The search covers 10 crystals of space group Pm-3m. Target: an effective electron mass of 0.182 mₑ, tolerance 0.020 mₑ. Each candidate is calculated separately with LDA in FLEUR MaX-R8.1. The geometries used here come from an earlier relaxation with PBEsol.

Candidate band gaps from earlier calculations are tabulated below.

\begin{tabular}{lr}
\hline
candidate & band gap (eV) \\
\hline
K4ClF3 & 5.3 \\
RbLi3I4 & 3.2 \\
Mg3SbH3 & 1.2 \\
KAg3Br4 & 0.5 \\
BaSr3F8 & 6.3 \\
Li4ClF3 & 7.3 \\
Na4Br3Cl & 4.0 \\
Li4Cl3F & 5.6 \\
Ba3SrF8 & 6.3 \\
K4Cl3F & 4.7 \\
\hline
\end{tabular}

Guide for crystals of space group Pm-3m: a larger band gap mostly means a larger effective electron mass, according to earlier results.

First run: Ba3SrF8, giving 0.600 mₑ.

The result is above the target, so the next candidate has a smaller band gap: Mg3SbH3, at 1.2 eV. It gives 0.222 mₑ.

From a straight line through the two latest results, the target corresponds to a band gap of about 0.7 eV. The next candidate is KAg3Br4, at 0.5 eV, with a result of 0.191 mₑ.

This crystal meets the target of 0.182 mₑ within tolerance. The search ends after three runs.